### Which of the crystals of space group Amm2 has the wanted maximum zone-centre phonon frequency without LO shift

The aim is to find, among 10 crystals of space group Amm2, one with a maximum zone-centre phonon frequency without LO shift of 702.44 cm⁻¹, within a tolerance of 20.00 cm⁻¹. The calculations use SevenNet-l3i5 in SevenNet and are done one candidate at a time.

For each candidate, the mean nearest-neighbour distance from earlier calculations is as follows.

| candidate | mean nearest-neighbour distance (Å) |
|---|---|
| MgTa2SnO8 | 1.9358 |
| Ba3HfPb2O9 | 2.3004 |
| MgZn2CdSe4 | 2.5244 |
| Al3CoNiCu | 2.4858 |
| MgZn2CdO4 | 2.0163 |
| MgZn2CdS4 | 2.3963 |
| Fe3Co5 | 2.4512 |
| Hf3NbO8 | 2.0504 |
| KLuSn2O6 | 2.1363 |
| TaPb2BiO6 | 2.0705 |

In earlier results for crystals of space group Amm2, the maximum zone-centre phonon frequency without LO shift was mostly lower when the mean nearest-neighbour distance was larger. The next candidate is chosen with this in mind.

For the first candidate, Al3CoNiCu, the maximum zone-centre phonon frequency without LO shift comes out as 324.53 cm⁻¹. The value lies below the target. The next candidate, KLuSn2O6, has a smaller mean nearest-neighbour distance of 2.1363 Å and yields 705.22 cm⁻¹. That matches the target of 702.44 cm⁻¹, so this crystal is the one sought.